This entry finds the pressure at which the minimum direct gap of B (R-3m) reaches 1.57 eV, within 0.01 eV. Calculations with PBE+D3 in VASP 6.6.1 supply each value. Only the settings 0, 2.5, 5, 7.5 and 10 GPa are available for this search.

A first run at 0 GPa returns 1.78 eV. The first result, from a setting at the end of the range, lies above the target. The remaining settings all lie on one side, and the search picks 2.5 GPa from them. This run returns 1.72 eV. Continuing the same way, the search tries 5 GPa, which yields 1.67 eV. A straight line through the last two runs reaches the target at about 10.0 GPa. The nearest available setting is 10 GPa, and it gives 1.57 eV. This lies within the tolerance, so the search stops here.